### The volume per atom of crystals that contain lanthanum: finding a match to a target

The task: find which of 10 crystals that contain lanthanum reaches a volume per atom of 28.2 Å³, within 0.6 Å³, calculating one candidate at a time with PET-OMat-S in UPET 0.3.1. The table lists the known mean atomic mass of every candidate.

| candidate | structure | mean atomic mass (u) |
|---|---|---|
| LaCl3 | Fm-3m | 61.31 |
| LiLaGeP2 | Pmmm | 56.09 |
| LiLaTa2O7 | I-4m2 | 56.34 |
| La2FeCoSi2 | P-4m2 | 74.79 |
| LaFeTe3 | cubic perovskite | 115.51 |
| LaNiSnH2 | P6_3/mmc | 63.67 |
| LaY2 | P-6m2 | 105.57 |
| LaNiAg | P-6m2 | 101.82 |
| La2TaNbN4 | P-6m2 | 75.96 |
| LaTaPb2O6 | Pmm2 | 83.03 |

The choice is guided by earlier results for crystals that contain lanthanum: where the mean atomic mass is higher, the volume per atom is mostly larger as well. The search starts with LaCl3: 22.6 Å³. Too low. Moving to a higher mean atomic mass, the next candidate is LaTaPb2O6 (83.03 u), which yields 18.1 Å³. LaTaPb2O6 does not follow the rule of thumb: its result is further from the target. Other factors besides the mean atomic mass play a part, and the search continues. With the result below the target, the search moved to LaFeTe3, whose mean atomic mass is higher at 115.51 u, and obtained 28.0 Å³. This is the crystal that was looked for, and the search ends.